## Searching crystals with the Heusler structure for a target lattice parameter a

We search 10 crystals with the Heusler structure for one with a lattice parameter a of 5.76 Å to within 0.06 Å, running MACE-MPA-0 calculations in MACE one candidate at a time. The table below gives the known mean atomic mass of each candidate.

```
candidate  mean atomic mass (u)
CrAlCo2                   49.21
V2MnSi                    46.23
ZrCu2Hg                  104.73
TaAl2Ni                   73.40
TaAlRu2                  102.52
MnBe2Co                   32.97
Ca2NdIn                   84.80
LuMgHg2                  150.11
CoAu2Sn                  142.90
InNi2Ge                   76.21
```

For crystals with the Heusler structure, earlier results suggest a simple guide: a higher mean atomic mass usually comes with a larger lattice parameter a.

We start with CoAu2Sn, whose lattice parameter a comes out as 6.56 Å. That is too high, so the next candidate should have a lower mean atomic mass: TaAlRu2, with 102.52 u. It gives 6.18 Å. The last two results, joined by a straight line, call for a mean atomic mass of about 57.89 u. We take CrAlCo2, the nearest remaining match at 49.21 u, and get 5.71 Å. That lies close enough to 5.76 Å, so this is the crystal the search was meant to find.